Search over 11 crystals that contain tin for a Young's modulus of 63 GPa, within 3 GPa. One r2SCAN calculation per candidate, run in GPAW 26.7.0. Earlier calculations give the mean nearest-neighbour distance of each candidate:

| candidate | mean nearest-neighbour distance (Å) |
|---|---|
| CdSnP2 (I-42d) | 2.534 |
| SiSn (wurtzite) | 2.600 |
| Na2HgSnSe3S (Cm) | 2.608 |
| Ga2CdSnAs4 (I-42m) | 2.518 |
| Cd2SnPbP4 (I-4) | 2.548 |
| SnS (rock salt) | 2.900 |
| In2CdSnAs2P2 (Fmm2) | 2.567 |
| SnTe (CsCl type) | 3.355 |
| CsSnCl3 (cubic perovskite) | 3.014 |
| SiSn (rock salt) | 2.808 |
| MgSnPbTe3 (P3m1) | 3.102 |

Among crystals that contain tin, a larger mean nearest-neighbour distance has mostly gone with a lower Young's modulus in earlier results. The search uses this to pick candidates.

First candidate: SiSn (rock salt), Young's modulus 75 GPa.

To bring the value down, SnS is chosen for its larger mean nearest-neighbour distance (2.900 Å). Result: 85 GPa.

The rule of thumb fails for SnS: its result moved away from the target. So mean nearest-neighbour distance is not the only factor. The search goes on. To bring the value down, MgSnPbTe3 is chosen for its larger mean nearest-neighbour distance (3.102 Å). Result: 62 GPa.

This crystal is the one that was looked for, and the search ends.